For Pd3P2S8 (P-3m1), the strain along [1-100] under uniaxial stress was varied to bring the uniaxial stress to −0.60 GPa, within 0.06 GPa. Each run was a rev-vdW-DF2 calculation in CP2K. The only settings at which runs could be carried out were -3, -1.5, +1.5 and +3 %.

The first setting tried was +1.5 %, and the result was 0.30 GPa. At this point the value was too high. From physics, more stretching needs more tensile stress. Following this, −1.5 % was run next and gave −0.30 GPa. From a straight line through the two most recent runs, the target lay at about −3.0 %. The next run was made at −3 %, the nearest available setting, and gave −0.60 GPa. The result was within the tolerance, and the search ended here after three runs.